Which of 13 films with (101) faces has an electron affinity of 3.96 eV, within 0.10 eV, is determined by calculating the electron affinity for one candidate at a time with PBE in GPAW. Listed below is the band gap of every candidate, as known from earlier calculations.

| candidate | crystal structure | film | band gap (eV) |
|---|---|---|---|
| InTe(101) | I4/mcm | 11.0 Å | 0.47 |
| ZnIn2Se4(101) | I-42m | 10.5 Å | 1.02 |
| PtS(101) | P4_2/mmc | 12.2 Å | 0.46 |
| Cu2HgI4(101) | I-42m | 11.1 Å | 0.99 |
| BaSrH4(101) | P4/mmm | 3.5 Å | 2.52 |
| NaGaSe2(101) | I4/mcm | 4.9 Å | 1.98 |
| Bi2SeO2(101) | I4/mmm | 3.7 Å | 1.69 |
| Bi2SO2(101) | I4/mmm | 3.7 Å | 1.80 |
| Li2PdH4(101) | I4/mmm | 11.0 Å | 1.78 |
| MgZnO2(101) | I4_1/amd | 7.7 Å | 1.42 |
| In2CdSe4(101) | I-42m | 15.9 Å | 0.85 |
| Cu2GeO4(101) | I-42m | 4.1 Å | 0.17 |
| HfO2(101) | P4_2/nmc | 11.9 Å | 4.13 |

Among films with (101) faces, a larger band gap has mostly gone with a smaller electron affinity in earlier results. The choice of candidate is guided by this.

The search starts with Cu2GeO4(101), which gives 6.84 eV.

As the last value lies above the target, BaSrH4(101), with a larger band gap of 2.52 eV, follows. It yields 1.89 eV.

By linear estimate, the target corresponds to a band gap of about 1.54 eV. The next candidate is therefore MgZnO2(101), whose band gap is 1.42 eV. It gives 4.03 eV.

This is the crystal that was looked for. The search is concluded after three runs.